Finding the biaxial strain in the (111) plane that gives MgO (rock salt) the wanted volume per atom

For MgO (rock salt), which biaxial strain in the (111) plane gives a volume per atom of 9.25 Å³ within 0.03 Å³? Calculations with PBE in CP2K answer this. Runs are possible at -3.6, -2.4, -1.2 and 0 % only.

We begin at -2.4 % and get 9.43 Å³. The value so far is too high. Since stretching a crystal usually gives it more volume, the next setting is -3.6 %. It gives 9.24 Å³. That meets the target of 9.25 Å³ within the tolerance. No further runs are needed. Between the runs, the interpolated setting for 9.25 Å³ is about -3.54 %.